Among 15 crystals of four elements, the aim is a formation energy of −0.5162 eV/atom within 0.0900 eV/atom. Candidates are calculated one after another with r2SCAN in VASP. For each candidate, earlier calculations provide the mean nearest-neighbour distance:

```
candidate,structure,mean nearest-neighbour distance (Å)
TaInAg2O5,P4mm,2.09
Mg5HgSe2S4,P3m1,2.48
Sc2AgAsSe2,I-4m2,2.60
TiTaCuRu,P4mm,2.65
Sr2LiReO6,Fm-3m,2.08
Al5InSb2As4,Pm,2.51
Cd2Hg2Te3Se,R3m,2.77
SrAlSiH,P3m1,2.11
Zr3HfGe2C2,Cmm2,2.24
SnPb5Se3S3,Cm,2.92
CuAgSb2Se4,Pmn2_1,2.51
YSc2Al3N6,Amm2,2.05
ZrNb2Pb3O9,P4/mmm,2.20
Cs2SnPCl,P-6m2,3.14
CsRbAg2F6,I422,2.32
```

For crystals of four elements, earlier results point to a trend: a larger mean nearest-neighbour distance mostly comes with a higher formation energy. The choice of candidates follows it.

1. First comes TiTaCuRu, whose formation energy comes out as −0.2837 eV/atom.
2. For Al5InSb2As4, chosen for its smaller mean nearest-neighbour distance of 2.51 Å after a result that was too high, the calculation gives −0.4306 eV/atom.

With this crystal found, the search is complete after two runs.